At which pressure does the lattice parameter b of NiPtRu2 (P2/m) reach 2.643 Å, within 0.002 Å? This is answered with PET-OMAD-S calculations in UPET. The available settings are limited to 0, 3, 6 and 12 GPa.

The first run, at 0 GPa, gives 2.662 Å. The result so far is too high, and pressure usually shortens the lattice parameters. This points to 6 GPa, which gives 2.644 Å. This meets the target of 2.643 Å within tolerance, so no further runs are needed.